Calculations with r2SCAN in the unnamed plane-wave code, carried out for one candidate at a time, are used to find which of 8 crystals of space group Pmm2 that contain carbon has a Debye temperature of 655.36 K within 3.00 K. Each candidate's mean nearest-neighbour distance has been determined in earlier calculations. The values are as follows.

| candidate | mean nearest-neighbour distance (Å) |
|---|---|
| TaW2MoC4 | 2.19 |
| TiWC2 | 2.17 |
| TaMoC2 | 2.21 |
| Si7C | 2.14 |
| VWC2 | 2.15 |
| TaNbCN | 2.24 |
| VW2MoC4 | 2.17 |
| RuW2MoC4 | 2.17 |

Among crystals of space group Pmm2 that contain carbon, a larger mean nearest-neighbour distance has in earlier results mostly gone together with a lower Debye temperature, and the selection follows this relation.

The initial calculation, for Si7C, yields 715.89 K. As the result exceeds the target, the next candidate has a larger mean nearest-neighbour distance. This is TiWC2, at 2.17 Å, which gives 554.50 K. A linear estimate from the last two results puts the target near a mean nearest-neighbour distance of 2.15 Å. The nearest remaining candidate is VWC2, at 2.15 Å, which yields 653.51 K. This crystal thus meets the target of 655.36 K within the tolerance and ends the search after three runs.